Finding the biaxial strain in the (10-10) plane that gives HfTaV4N6 (P3m1) a chosen density of states near the Fermi level

We want the biaxial strain in the (10-10) plane at which HfTaV4N6 (P3m1) has a density of states near the Fermi level of 0.633 states/eV per atom, give or take 0.005 states/eV per atom, and find it with r2SCAN in the unnamed code. We can run calculations at -2.4, -1.6, -0.8 and 0 % and at no other settings.

The search begins with a run at -0.8 %, giving 0.695 states/eV per atom. The value is too high, but one run alone does not tell us which way to move. A second run at -1.6 % gives 0.633 states/eV per atom. This meets the target of 0.633 states/eV per atom within the tolerance, so no further runs are needed.